Question: what pressure gives GaInSe2 (R3m) a mean nearest-neighbour distance of 2.4970 Å, within 0.0030 Å? The runs below use r2SCAN+D3(BJ) as implemented in VASP 6.6.1. Runs are available at 0, 2, 4 and 6 GPa and at no other settings.

My first run is at 0 GPa. It gives 2.5547 Å. The value so far is too high. Since pressure usually brings the atoms closer together, I moved to 2 GPa, which gives 2.5326 Å.

From a straight line through the last two points, the target lies at roughly 5.2 GPa. I use 6 GPa and get 2.4967 Å. That is within the tolerance, so the search ends here.